Among 9 crystals of space group P6_3/mmc that contain nitrogen, I look for a maximum zone-centre phonon frequency without LO shift of 661.4 cm⁻¹ within 5.0 cm⁻¹. Each candidate is calculated in turn with PBEsol in the unnamed plane-wave code. Earlier calculations give the bulk modulus for each candidate, as summarised below.

```
candidate  bulk modulus (GPa)
Hf2AlN                  164.0
Ti3InN2                 180.3
SrCuN                    96.7
Ti3GaN2                 195.6
Ti3AlN2                 189.9
V2InN                   172.2
ScN                     171.4
Zr2RuN                  204.9
YNbN2                   252.7
```

Since earlier results for crystals of space group P6_3/mmc that contain nitrogen mostly pair a higher bulk modulus with a higher maximum zone-centre phonon frequency without LO shift, I use the bulk modulus to pick which candidate to try. For the first candidate, Ti3GaN2, the calculation gives 588.4 cm⁻¹. The value lies below the target, so I select Zr2RuN, with a higher bulk modulus of 204.9 GPa. I find 506.6 cm⁻¹. Against expectation, Zr2RuN moves the result away from the target. The bulk modulus clearly does not tell the whole story. Since the value is too low, the next candidate should have a higher bulk modulus. I take YNbN2 (252.7 GPa), which yields 664.0 cm⁻¹. The value agrees with 661.4 cm⁻¹ within the tolerance, so this crystal is the answer to the search.